### Finding the shear strain between [100] and [001] that gives Zr3Ga2 (P4/mbm) a chosen mean nearest-neighbour distance

We look for the shear strain between [100] and [001] at which Zr3Ga2 (P4/mbm) has a mean nearest-neighbour distance of 2.715 Å. A result within 0.001 Å of this counts as a match. All runs use PET-OMat-S in UPET. Only the following settings are open to us for calculations: 0, +1.5, +3 and +4.5 %. Any answer must come from one of these.

As a starting point we choose 0 %, and the calculation gives 2.725 Å. With +1.5 %, the next run gives 2.720 Å. We chose this setting because the first run, made at one end of the range, gave a value that was too high, which leaves only the settings on one side. The last two runs define a straight line, and that line reaches the target near +3.0 %. The closest setting on offer is +3 %. It gives 2.715 Å. This is within the tolerance, so we stop. In total the search needed three runs.